For ZrTe (WC type), at which biaxial strain in the (0001) plane does the density come to 7.99 g/cm³ within 0.01 g/cm³? This is settled by LDA calculations in VASP 6.6.1. Worth bearing in mind that runs are limited to -0.75, 0, +0.75 and +1.5 %.

Starting at 0 %, the result is 7.91 g/cm³. Because stretching a crystal usually lowers its density, and the current value is too low, −0.75 % is the setting to try next. It gives 7.98 g/cm³. That is near enough to 7.99 g/cm³. Search finished after two runs.